Runs with rSCAN in VASP 6.6.1 are used to determine the biaxial strain in the (001) plane at which InAu2Pd (P4/mmm) has a Fermi velocity of 7.88 ×10⁵ m/s, within 0.01 ×10⁵ m/s. Before these calculations, the structures had been relaxed using PBEsol. The settings open to calculation are limited to -3, -2, -1 and 0 %.

The initial calculation, at 0 %, returns 7.71 ×10⁵ m/s.

A value below the target from the first run, taken at an end of the range, leaves only one direction open. Next in that direction is -2 %, with a result of 7.88 ×10⁵ m/s. This meets the target within the tolerance, so the search is complete after two runs.